The aim of this series of runs is to find the share of C replaced by Ge at which the lattice parameter a of SiC (zinc blende) reaches 5.1910 Å, within 0.0600 Å. Each run is an LDA calculation in CP2K. The settings available for runs are 0, 25, 75 and 100 %, and each run uses exactly one of them.

The initial run is made at 0 % and gives 4.3194 Å. The search began at one end of the settings, where the result turned out too low. Only one direction was left open after that, and the following run, at 75 %, gave 5.1831 Å. That result lies close enough to the target of 5.1910 Å, and no further runs were needed.